The search covers 10 crystals of three elements, looking for an effective electron mass of 2.2 mₑ within 0.1 mₑ, and each candidate is calculated individually with PW91 in GPAW 26.7.0. Before these calculations, all structures had been relaxed with PBE.

From earlier calculations, the minimum direct gap of each candidate is already known:

```
candidate,minimum direct gap (eV)
TiSiO4 (C2),3.55
CuAgBr2 (P3m1),0.39
Ga5AsP4 (Imm2),1.22
CsNa2S3 (Amm2),1.72
K2PtC2 (P-3m1),0.98
ScGa3O6 (R3),3.20
GaAlN2 (Cm),2.84
Cu3I2Br (Imm2),0.55
ZrGeO3 (Amm2),3.05
SnPTe3 (P2_1/c),0.60
```

Among crystals of three elements, earlier results indicate that a larger minimum direct gap usually goes with a larger effective electron mass. That trend is used to guide the search.

Starting with CuAgBr2, the calculation gives 0.1 mₑ.

The result is too low, so a crystal whose minimum direct gap is larger comes next. That is TiSiO4 (3.55 eV), which gives 2.2 mₑ.

This is the one we were after, which ends the search after two runs.